## Among crystals that contain germanium, a crystal with the wanted band gap

Which of these 14 crystals that contain germanium has a band gap of 2.428 eV, to within 0.090 eV? We work through them one at a time with AM05 in VASP 6.6.1. The crystal structures were relaxed beforehand with PBEsol, not with the method used for these values.

Below is the mean atomic mass of each candidate, known before the search starts.

```json
[
  {"candidate": "Ge3Te2S (Cm)", "mean atomic mass (u)": 84},
  {"candidate": "YV3Mn3Ge6 (P6mm)", "mean atomic mass (u)": 65},
  {"candidate": "NiPdGe2 (Pmn2_1)", "mean atomic mass (u)": 78},
  {"candidate": "Si5Ge (C2/m)", "mean atomic mass (u)": 36},
  {"candidate": "Si3Ge2 (Cm)", "mean atomic mass (u)": 46},
  {"candidate": "GeSnO4 (P2_1/c)", "mean atomic mass (u)": 43},
  {"candidate": "Ta2SiGe (Pmc2_1)", "mean atomic mass (u)": 116},
  {"candidate": "Zn2GeSnO6 (R3)", "mean atomic mass (u)": 42},
  {"candidate": "PdGe (Pnma)", "mean atomic mass (u)": 90},
  {"candidate": "GeSn2N4 (P2_1/m)", "mean atomic mass (u)": 52},
  {"candidate": "ZrFe2Ge2 (I4/mmm)", "mean atomic mass (u)": 70},
  {"candidate": "Si5GeN8 (R-3m)", "mean atomic mass (u)": 23},
  {"candidate": "GeSn (zinc blende)", "mean atomic mass (u)": 96},
  {"candidate": "GeSiC2 (P6_3mc)", "mean atomic mass (u)": 31}
]
```

Among crystals that contain germanium, a higher mean atomic mass mostly goes with a smaller band gap, according to earlier results. This tells us where to look first.

We start with NiPdGe2, which gives 0.000 eV. Too low. The next candidate is Si5GeN8, with a lower mean atomic mass of 23 u, and it gives 2.369 eV. This is within the tolerance, so the search ends with this crystal after two runs.